This search looked for the pressure at which FeNi (P4/mmm) had a volume per atom of 10.936 Å³, within 0.040 Å³. All runs used SevenNet-0 in SevenNet. The available settings were 0, 2, 4 and 8 GPa, and no runs were made at other values.

The first run, at 2 GPa, gave 11.141 Å³.

Because pressure lowers the volume per atom, a value that was too high pointed towards 8 GPa. The run at 8 GPa gave 10.540 Å³.

A straight line through the last two runs reached the target at about 4.0 GPa. The nearest available setting was 4 GPa, which gave 10.957 Å³.

This result, 10.957 Å³ at 4 GPa, met the target, and the search was complete after three runs.

Each run described above appears in the table that follows, in the order in which it was carried out.

| pressure (GPa) | volume per atom (Å³) |
|---|---|
| 2 | 11.141 |
| 8 | 10.540 |
| 4 | 10.957 |